Searching cadmium-doped crystals that contain aluminium for a given change in volume per atom

Calculations with PBE in VASP 6.6.1, done one candidate at a time, were used to find which of 14 cadmium-doped crystals that contain aluminium has a change in volume per atom of 1.4 %, within 0.1 %. The distance to the site's neighbours of each candidate is known from earlier calculations:

```
candidate   crystal structure                                                              defect  mean distance to neighbours (Å)
AlGaIn3Sb5                 Cm                                          Cd-doped, cell of 30 atoms                           2.8215
Al2Ga2GeO8               C2/m                                          Cd-doped, cell of 26 atoms                           2.2207
SrAl2Si2                P-3m1                                          Cd-doped, cell of 30 atoms                           2.6769
GaAlSb2                   R3m                                          Cd-doped, cell of 28 atoms                           2.8057
ZnAl3              Cu3Au type                                          Cd-doped, cell of 32 atoms                           2.9142
AlIr                     P3m1  Cd-doped, −3% biaxial strain in the (0001) plane, cell of 32 atoms                           2.7503
ZrAl3                  I4/mmm                                          Cd-doped, cell of 36 atoms                           2.9701
AlGa3InAs5                R3m                                          Cd-doped, cell of 30 atoms                           2.6315
CrAl3O6                    R3                                          Cd-doped, cell of 40 atoms                           2.2340
TiTaNbAl9                Fmm2                                          Cd-doped, cell of 36 atoms                           2.8791
AlInO3                    R32                                          Cd-doped, cell of 40 atoms                           2.3009
Al4Sb2AsP               P-42m                                          Cd-doped, cell of 32 atoms                           2.7084
AlFe3                   Fm-3m                                          Cd-doped, cell of 32 atoms                           2.5778
AlGaO3                    R3c                                          Cd-doped, cell of 40 atoms                           2.2324
```

For cadmium-doped crystals that contain aluminium, previous results show a trend: larger distance to the site's neighbours, mostly smaller change in volume per atom. The choice of candidates follows it. The calculated change in volume per atom of Cd-doped Al2Ga2GeO8, the first candidate, is 4.8 %. Above target, so the next candidate has a larger distance to the site's neighbours: Cd-doped ZnAl3 at 2.9142 Å. It gives 1.4 %. That is close enough to 1.4 % to be within the tolerance, so this crystal is the one sought.